# Selecting from crystals of space group I4mm on the basis of volume per atom

Which of 8 crystals of space group I4mm has a volume per atom of 16.92 Å³, within 0.20 Å³? To answer this, the volume per atom is calculated candidate by candidate at the r2SCAN+rVV10 level using the unnamed plane-wave code.

The candidates and their known values of the mean atomic mass are given in the following table.

\begin{tabular}{lr}
\hline
candidate & mean atomic mass (u) \\
\hline
ZnPb3O4 & 94 \\
Ge3SnO4 & 50 \\
BaTa2Al2Pb3O12 & 68 \\
Sr3PbO4 & 67 \\
SrIrGe3 & 100 \\
BaAl2Pb3Bi2O12 & 71 \\
CdGePb2O4 & 83 \\
SnPb3O4 & 101 \\
\hline
\end{tabular}

Previous results for crystals of space group I4mm reveal a positive correlation: those with a higher mean atomic mass mostly exhibit a larger volume per atom. This informs the order of evaluation.

For the first candidate, Ge3SnO4, the calculated volume per atom is 14.58 Å³. With the value too low, a higher mean atomic mass is sought, and Sr3PbO4 (67 u) is selected. It returns 16.89 Å³. This crystal thus satisfies the target, and the search ends after two runs in total.